Search over pressure for the band gap of Li2O (antifluorite)

Goal: find the pressure at which the band gap of Li2O (antifluorite) reaches 5.022 eV, within 0.008 eV. Calculations with PBEsol in Quantum ESPRESSO 7.5. Only 0, 3, 6 and 9 GPa are open for calculation.

At 3 GPa the result is 4.968 eV.

The value is below target. To find the direction, a second run at 6 GPa gives 5.023 eV.

Close enough to the target of 5.022 eV. Search finished.

Interpolated setting for exactly 5.022 eV: about 5.95 GPa.